## Which shear strain between [001] and [010] gives GaB4P5 (Cm) the band gap we want

So for GaB4P5 (Cm), we're looking for the shear strain between [001] and [010] where the band gap comes out at 1.072 eV, within 0.007 eV. The runs are GFN1-xTB, done in tblite. The choices are 0, +1.2, +2.4 and +3.6 %. Those are the only settings we can run.

We start at 0 %. That gives 1.170 eV. Too high at the extreme setting. So we can drop that end and look only the other way. +1.2 % is next. The result is 1.128 eV. The straight line through the last two results reaches the target near +2.8 %. So next is +2.4 %, the closest we have. That gives 1.076 eV. That is close enough to 1.072 eV. The search is done after three runs.